For Sc6FeSb2 (P-62m), the biaxial strain in the (0001) plane is sought that gives a mean nearest-neighbour distance of 2.75 Å to within 0.01 Å. Each setting is evaluated with PET-OMAD-S in UPET. Calculations are available only at -3, -2, -1 and 0 %, so the question can be answered only for these settings.

For the first run, at 0 %, the value obtained is 2.79 Å.

It is known that stretching a crystal usually moves its atoms apart. With the current value too high, the search therefore continues at −1 %, where the result is 2.78 Å.

The last step moved in the right direction but not far enough. A run further on, at −2 %, gives 2.77 Å.

Further along in the same direction, at −3 %, the calculation gives 2.75 Å, as the previous step was too short.

With this value inside the tolerance, no further runs are needed.